I want to find which of 8 films that contain beryllium has an ionisation energy of 6.11 eV, within 0.06 eV. I calculate the ionisation energy for one candidate at a time with r2SCAN in GPAW 26.7.0. From earlier calculations I already have the band gap of each candidate:

| candidate | crystal structure | film | band gap (eV) |
|---|---|---|---|
| NaBeAs(11-20) | P6_3/mmc | 7.6 Å | 2.064 |
| Zn2BeSe2S(11-20) | P3m1 | 7.6 Å | 3.043 |
| ZnBeCdSe3(11-20) | P3m1 | 4.0 Å | 2.947 |
| MgBeHgS3(11-20) | P3m1 | 5.8 Å | 2.496 |
| Zn2BeSeS2(010) | Imm2 | 11.1 Å | 3.179 |
| CaBe2As2(11-20) | P-3m1 | 3.9 Å | 2.330 |
| BeCd4Te3Se2(010) | Cm | 8.7 Å | 2.005 |
| MgBeSe2(11-20) | P3m1 | 7.8 Å | 3.727 |

Previous results for films that contain beryllium link a larger band gap with a higher ionisation energy in most cases, and I choose the next candidate with that in mind.

For BeCd4Te3Se2(010), the first candidate, the result is 5.78 eV. Too low. I moved to CaBe2As2(11-20), whose band gap is larger (2.330 eV), and got 4.64 eV. I expected CaBe2As2(11-20) to come closer, but it moved away. The band gap does not tell the whole story. To bring the value up I chose MgBeSe2(11-20), whose band gap of 3.727 eV is larger. Its result is 6.25 eV. To bring the value down I chose Zn2BeSeS2(010), whose band gap of 3.179 eV is smaller. Its result is 6.06 eV. Close enough to 6.11 eV. This is the one.